## Screening germanium-doped crystals for a target substitution energy

I ask which of 10 germanium-doped crystals has a substitution energy of 2.557 eV, within 0.200 eV, and calculate the substitution energy for one candidate at a time with r2SCAN in the unnamed code. The distance to the site's neighbours of each candidate is known from earlier calculations and is listed below.

| candidate | crystal structure | defect | mean distance to neighbours (Å) |
|---|---|---|---|
| SiC | P3m1 | Ge-doped, cell of 70 atoms | 2.175 |
| Al4SbP3 | Cm | Ge-doped, cell of 32 atoms | 2.430 |
| Al2GaInN4 | Cm | Ge-doped, cell of 32 atoms | 1.911 |
| Sc4Al2GaInN8 | P2/m | Ge-doped, cell of 32 atoms | 2.170 |
| Ti2SbP | P6_3/mmc | Ge-doped, cell of 32 atoms | 2.715 |
| AlAs | NiAs type | Ge-doped, cell of 48 atoms | 2.670 |
| In2Si2O7 | Fd-3m | Ge-doped, cell of 44 atoms | 1.882 |
| Sr3LaSi8 | R32 | Ge-doped, cell of 24 atoms | 2.463 |
| AlGa2N3 | R3 | Ge-doped, cell of 48 atoms | 1.910 |
| Ga2Mo2C | P6_3/mmc | Ge-doped, cell of 40 atoms | 2.876 |

The choice is guided by a trend seen earlier for germanium-doped crystals. Where the distance to the site's neighbours is larger, the substitution energy is mostly lower.

I start with Ge-doped AlAs and obtain 1.363 eV.

To bring the value up I take Ge-doped Al4SbP3, whose distance to the site's neighbours of 2.430 Å is smaller. It yields 2.140 eV.

That is too low, so I turn to a crystal with a smaller distance to the site's neighbours: Ge-doped SiC, whose distance to the site's neighbours is 2.175 Å. It gives 4.612 eV.

The search ends without a match. From the results so far and the rule that guided the search, the wanted crystal should have a distance to the site's neighbours between 2.175 Å and 2.430 Å, but none of the untried candidates falls in that range. The closest result was that of Ge-doped Al4SbP3, at 2.140 eV.